## The shear modulus of crystals of space group Cc: selecting a candidate with a desired value

The aim here is to identify, among 14 crystals of space group Cc, a crystal whose shear modulus equals 28 GPa within 3 GPa. Candidates are calculated one after another with MACE-MPA-0 in MACE.

For each candidate, the volume per atom has been determined in earlier calculations. These values are collected below.

| candidate | volume per atom (Å³) |
|---|---|
| SiSnN2O | 15.39 |
| TiGeN2O | 15.87 |
| MnAgAsS3 | 22.31 |
| ScIn2N3 | 15.59 |
| Li2HgSiTeSe3 | 26.80 |
| Sc4Ga2Ge3O15 | 12.54 |
| Ge2CSO | 17.77 |
| BiPO5 | 14.59 |
| TaSbO5 | 12.22 |
| Ca2MgTe3 | 41.28 |
| GaCuTeSe | 25.42 |
| FeCoB2 | 7.75 |
| Ca2MgS3 | 28.49 |
| Ca2MgSe3 | 32.69 |

In earlier results for crystals of space group Cc, the volume per atom and the shear modulus mostly move in opposite directions, those with a larger volume per atom having a lower shear modulus. This serves as a guide to the choice.

The search begins with ScIn2N3, whose shear modulus is calculated to be 45 GPa. To lower the result, the search moves to a larger volume per atom, selecting Ge2CSO (17.77 Å³). The value obtained is 30 GPa. This identifies the crystal sought, and the search concludes after two runs.